# Screening crystals that contain antimony by effective hole mass

Which of 12 crystals that contain antimony has an effective hole mass of 0.666 mₑ, within 0.040 mₑ? We calculate the effective hole mass for one candidate at a time, using r2SCAN+rVV10 in VASP. These results rest on structures relaxed with r2SCAN+D3(BJ), which is another method than the one used here. The band gap of each candidate has been calculated before. These results are collected below.

| candidate | structure | band gap (eV) |
|---|---|---|
| BiSb3Te2Se4 | Cm | 0.6 |
| Bi4Sb4TeSe5S6 | Pm | 0.3 |
| BiSbTeSe2 | R3m | 0.8 |
| Bi5Sb3Se12 | Pm | 1.1 |
| Ge3Sb2O9 | P6_3/m | 3.5 |
| ScBiSb2Te6 | R3m | 0.7 |
| Sc2BiSbTe6 | Pm | 0.8 |
| SbSCl | Pnma | 1.8 |
| CuSbP2Se6 | C2 | 1.1 |
| AuSbP2Se6 | C2 | 1.2 |
| InSbTe2Se | R3m | 0.3 |
| SbPO4 | P2_1/m | 4.5 |

We can make use of earlier results for crystals that contain antimony. In those, the band gap and the effective hole mass mostly rise together, so a larger band gap points to a larger effective hole mass.

We begin with Ge3Sb2O9. Its effective hole mass comes out as 1.508 mₑ. We are above the target, so the next crystal should have a smaller band gap. BiSbTeSe2 fits, with 0.8 eV, and gives 0.305 mₑ. The last two results define a straight line. It reaches the target at a band gap of roughly 1.6 eV, so we take SbSCl, with 1.8 eV. The result is 0.680 mₑ. This is within the tolerance of the target, so this crystal is the one we were looking for.